This study addressed the biaxial strain in the (001) plane required for a band gap of 0.524 eV in BiSbTe2S (Pm), within 0.010 eV. The band gap was calculated with GLLB-SC using GPAW. All calculations used structures previously relaxed with PBEsol. Only the settings 0, +0.75, +1.5 and +2.25 % were available for the calculations.

We started at 0 % and obtained 0.622 eV.

With the first result too high at an end of the available range, all remaining candidates lay on a single side. +1.5 % was tried next and gave 0.437 eV.

A linear estimate from the last two runs placed the target near +0.79 %. The run at +0.75 %, the closest available setting, yielded 0.526 eV.

The target of 0.524 eV was thus met within the tolerance, and no further runs were made.

Each run reported above appears in the table below, listed in the order in which it was made.

```
strain (%)  band gap (eV)
0                   0.622
1.5                 0.437
0.75                0.526
```